The aim here is to find the strain along [11-20] under uniaxial stress at which La2YAl3O9 (P-3m1) attains a density of 6.177 g/cm³, to within 0.004 g/cm³. The density is computed with r2SCAN+D3(BJ)-ATM in the unnamed code. No settings other than -0.8, 0, +0.8 and +1.6 % were considered in the runs.

The search opens with a run at 0 %, which gives 6.234 g/cm³.

The current value is too high, and the physics offers a clear guide here: stretching a crystal usually lowers its density. Following this, the search turns to +1.6 %, where the value is 6.176 g/cm³.

That result is close enough to the target, so no further runs are needed. In total the search took two runs.

Interpolated between the runs, the setting for exactly 6.177 g/cm³ is about +1.572 %.